The aim is to find the thickness of a film with (100) faces at which Al2GaInN4 (I-4) has a mean nearest-neighbour distance of 1.883 Å within 0.004 Å, using PET-OMat-S calculations in UPET 0.3.1. Runs are available only at 4.6, 6.8, 9.1 and 11.4 Å.

At 11.4 Å, the starting point, the result is 1.895 Å. With the first run at an end of the range and its result too high, the remaining candidates lie on one side. 9.1 Å is run next and gives 1.880 Å. The search is complete after two runs, since this value is within the tolerance.